Task: among 15 crystals that contain germanium, find one with a minimum direct gap of 6.114 eV, within 0.200 eV. Each candidate is calculated in turn with GLLB-SC in GPAW. The geometries used here were relaxed with another method, PBE. The mean atomic mass of each candidate is already known:

\begin{tabular}{lrr}
\hline
candidate & structure & mean atomic mass (u) \\
\hline
Li2GeTeO6 & R3 & 31.0 \\
GeO2 & P4\_12\_12 & 34.9 \\
Ge2Sn2Te3Se & Cm & 105.6 \\
Ge4SnTe4S & Cm & 95.2 \\
Si11Ge & Pmm2 & 31.8 \\
ZnGeO3 & R3c & 37.2 \\
Si9Ge & I-4 & 32.5 \\
MgGeN2 & P3m1 & 31.2 \\
Sc2Ge3Te3Se3 & C2/m & 84.3 \\
Si4Ge & C2/m & 37.0 \\
SiGeN2O & Cc & 28.9 \\
GeSnN2 & Ima2 & 54.8 \\
SiGe5 & P3m1 & 65.2 \\
GeSnTe2 & R3m & 111.6 \\
GeO2 & Pnma & 34.9 \\
\hline
\end{tabular}

We choose by mean atomic mass. For crystals that contain germanium, a higher mean atomic mass has mostly gone with a smaller minimum direct gap.

Start with MgGeN2. The result is 1.007 eV. The result is below the target. We pick a crystal with a lower mean atomic mass. This is SiGeN2O, at 28.9 u. It gives 5.957 eV. This crystal fits. The search stops here.